The aim is to find which of 11 crystals of space group I4/mmm that contain nickel has a maximum atomic spin moment of 3.26 μB, to within 0.10 μB. The maximum atomic spin moment is calculated for one candidate at a time with PBE in SIESTA. The candidates and their density of states near the Fermi level, taken from earlier calculations, are shown below.

```
candidate  DOS within 0.2 eV of the Fermi level (states/eV per atom)
InCo2Ni                                                        1.385
Fe2NiO3                                                        0.576
MnNi2                                                          0.953
La2NiO4                                                        0.424
Co2NiCu                                                        1.176
Ni2Pt                                                          1.600
Ni2Au                                                          1.332
TiAl2Ni                                                        1.002
Fe2Ni3                                                         0.705
MnNi4Cu3                                                       0.976
MnGaNi2                                                        0.468
```

The choice is guided by earlier results for crystals of space group I4/mmm that contain nickel: in these, the maximum atomic spin moment is mostly smaller where the density of states near the Fermi level is higher.

The search starts with InCo2Ni, which gives 1.46 μB. Too low, so Fe2Ni3 is chosen next for its lower density of states near the Fermi level of 0.705 states/eV per atom. Its result is 2.65 μB. The value is below the target. The next candidate has a lower density of states near the Fermi level: MnGaNi2, at 0.468 states/eV per atom, which gives 3.28 μB. That matches the target of 3.26 μB, and the search stops after three runs.